The aim of this search is to find the share of Cd replaced by Hg at which the mean nearest-neighbour distance of CdTe (zinc blende) reaches 2.8179 Å, within 0.0005 Å. Each setting is checked by a calculation with PBEsol in VASP 6.6.1. Runs are possible only at the following settings: 0, 25, 50, 75 and 100 %.

The search begins at 50 %, where the calculation gives 2.8155 Å. As the result is too low and the direction of change is not yet known, the workflow tries 75 % next and obtains 2.8176 Å. This meets the target within the allowed tolerance, and the search ends with two runs in total.